Here the goal is a density of 3.909 g/cm³, to within 0.200 g/cm³, among 13 crystals that contain yttrium. I did the calculations one by one with LDA in Quantum ESPRESSO. These are the candidates and their mean atomic mass, which I already had.

| candidate | structure | mean atomic mass (u) |
|---|---|---|
| Y2Sc3N5 | R-3m | 38.27 |
| YCd | CsCl type | 100.66 |
| YAuO2 | P6_3/mmc | 79.47 |
| YSc2AlN4 | Pmmm | 32.73 |
| YAs | rock salt | 81.91 |
| LaYAl2O6 | R32 | 37.78 |
| RbYS2 | R-3m | 59.62 |
| YPt3B | R-3m | 136.99 |
| YNbO4 | C2/c | 40.97 |
| YTaO4 | P-4m2 | 55.64 |
| YScN2 | P4/mmm | 40.47 |
| YScSi2O7 | C2 | 27.46 |
| Y3SnC | Pm-3m | 79.49 |

For crystals that contain yttrium, earlier results show that those with a higher mean atomic mass mostly have a higher density, so I used that to guide the choice.

First I calculated YPt3B and got 14.765 g/cm³.

Since the value is too high, the next choice is YScSi2O7, whose mean atomic mass is lower at 27.46 u. The result is 3.877 g/cm³.

So this crystal is the answer, after two runs.